Which of 10 crystals of space group I-42m has a formation energy of -0.9220 eV/atom, within 0.1000 eV/atom? The formation energy is calculated with SevenNet-0 in SevenNet, one candidate at a time. Previous calculations supply the mean nearest-neighbour distance for all candidates. They are collected in the following table.

\begin{tabular}{lr}
\hline
candidate & mean nearest-neighbour distance (Å) \\
\hline
Cu2HgSnSe4 & 2.498 \\
ZrAl2PbSe6 & 2.622 \\
LaAl2BiO6 & 2.034 \\
Ag2HgSiTe4 & 2.667 \\
BaSrZr2O6 & 2.248 \\
Mg2GaCuS4 & 2.361 \\
BaZrAl2O6 & 2.041 \\
Na2CaSiO4 & 1.909 \\
BaCaRu2O6 & 2.133 \\
Mg2GaAgS4 & 2.385 \\
\hline
\end{tabular}

Earlier results hold a useful trend for crystals of space group I-42m. Their formation energies mostly rise with their mean nearest-neighbour distances, so a larger mean nearest-neighbour distance points to a higher formation energy, and this guides the choice. We start with LaAl2BiO6 and obtain -2.7102 eV/atom. The result is too low. With a larger mean nearest-neighbour distance of 2.385 Å, Mg2GaAgS4 is next and gives -0.9591 eV/atom. Its value matches the target of -0.9220 eV/atom within the tolerance, so this is the crystal we were looking for.